Goal: an electron affinity of 4.002 eV, within 0.040 eV, among 9 films that contain gallium. Method: PBE in Quantum ESPRESSO, applied to one candidate after another. For each candidate, earlier calculations provide the band gap. These values are collected below.

| candidate | crystal structure | film | band gap (eV) |
|---|---|---|---|
| Al2GaBiO6(0001) | – | 9 Å, Bi at the surface | 3.3 |
| Ga4InP5(100) | Imm2 | 4.0 Å | 1.9 |
| Ga2AsP(100) | C2/m | 6.6 Å | 1.5 |
| Al3GaAs3P(11-20) | R3m | 8.0 Å | 1.2 |
| Al2Ga2BiSbP2(11-20) | – | 8 Å, Bi at the surface | 1.1 |
| Ga2In2AsPN2(11-20) | – | 8 Å, P at the surface | 0.6 |
| Ga2In3As5(010) | Cm | 6.4 Å | 0.5 |
| Ga5Sb4As(100) | Imm2 | 8.7 Å | 0.6 |
| GaAlN2(11-20) | P3m1 | 9.5 Å | 2.2 |

Earlier results on films that contain gallium help here. Where the band gap is larger, the electron affinity is mostly smaller. The next candidate is chosen on this basis.

First candidate: Al2GaBiO6(0001), with an electron affinity of 1.117 eV.

The last result is too low. So the next candidate has a smaller band gap: Ga5Sb4As(100), at 0.6 eV. It gives 3.984 eV.

This is the crystal we wanted. No further candidates are needed.